For V2W3N5 (P-6m2), the aim was to find the strain along [0001] under uniaxial stress at which the mean nearest-neighbour distance came to 2.145 Å, to within 0.001 Å. This was done by calculations with PBE, using VASP 6.6.1. Only the settings -1.2, 0, +1.2 and +2.4 % were open to calculation.

The first run, at 0 %, gave 2.139 Å. The current result was too low. As stretching a crystal usually moves its atoms apart, the setting was moved to +2.4 %, where the value came out at 2.151 Å. A linear estimate from the last two runs placed the target near +1.2 %. The run was made at the nearest available setting, +1.2 %, and gave 2.145 Å. Since the value was within the tolerance, the search concluded, having required three runs in all.

The complete record of runs, in the order in which they were made, is given in the following table.

| strain (%) | mean nearest-neighbour distance (Å) |
|---|---|
| 0 | 2.139 |
| 2.4 | 2.151 |
| 1.2 | 2.145 |